The question is which of these 12 crystals of space group Cmmm has a density of 8.5 g/cm³, within 0.2 g/cm³. The density is calculated with r2SCAN in the unnamed plane-wave code, one candidate at a time. The mean atomic mass is already known for every candidate and is listed below.

\begin{tabular}{lr}
\hline
candidate & mean atomic mass (u) \\
\hline
TiCo2Mo & 65.42 \\
In3Ni2Cu & 87.57 \\
Co2IrSn3 & 111.04 \\
ZrGe3O8 & 36.43 \\
ZrNb3C4 & 52.25 \\
NbWSi4 & 64.85 \\
Bi4TeSO4 & 105.96 \\
Al3Rh5 & 74.44 \\
Zr3TiN4 & 47.20 \\
ZrTiSi2 & 48.82 \\
Ti4C3O & 30.44 \\
CoW7 & 168.23 \\
\hline
\end{tabular}

The choice follows a trend seen in earlier results for crystals of space group Cmmm: those with a higher mean atomic mass mostly have a higher density as well.

1. The search begins with ZrNb3C4, which gives 7.4 g/cm³.
2. The last result lies below the target. Going to a higher mean atomic mass, the choice is NbWSi4 with 64.85 u, giving 7.7 g/cm³.
3. The straight line through the two most recent results crosses the target at a mean atomic mass of about 98.45 u. Bi4TeSO4, at 105.96 u, is the closest candidate left and gives 9.2 g/cm³.
4. Linearly, the last two results point to a mean atomic mass near 86.78 u. The next candidate is In3Ni2Cu, whose mean atomic mass of 87.57 u is nearest, and it gives 8.4 g/cm³.

In3Ni2Cu meets the target of 8.5 g/cm³ with 8.4 g/cm³, after four runs.